Our task is to find, among 10 crystals of space group Cmcm, a crystal with a volume per atom of 12.926 Å³, within 2.000 Å³. Each candidate gets its own PBE+D3(BJ) calculation in VASP.

Here is the mean atomic mass for all the candidates, known before we begin:

```json
[
  {"candidate": "TiB", "mean atomic mass (u)": 29},
  {"candidate": "Rb", "mean atomic mass (u)": 85},
  {"candidate": "BN", "mean atomic mass (u)": 12},
  {"candidate": "K", "mean atomic mass (u)": 39},
  {"candidate": "TiSi2", "mean atomic mass (u)": 35},
  {"candidate": "BaSi", "mean atomic mass (u)": 83},
  {"candidate": "PbSe", "mean atomic mass (u)": 143},
  {"candidate": "Cu", "mean atomic mass (u)": 64},
  {"candidate": "LaAl3Ag", "mean atomic mass (u)": 66},
  {"candidate": "SnS", "mean atomic mass (u)": 75}
]
```

Here the mean atomic mass helps us. For crystals of space group Cmcm, earlier results show that a higher mean atomic mass mostly means a larger volume per atom, so we pick candidates accordingly.

Our first calculation, for TiB, gives a volume per atom of 10.273 Å³. That lands too low. We choose TiSi2, which has a higher mean atomic mass of 35 u, and get 13.681 Å³. That matches what we want, so this crystal is our answer.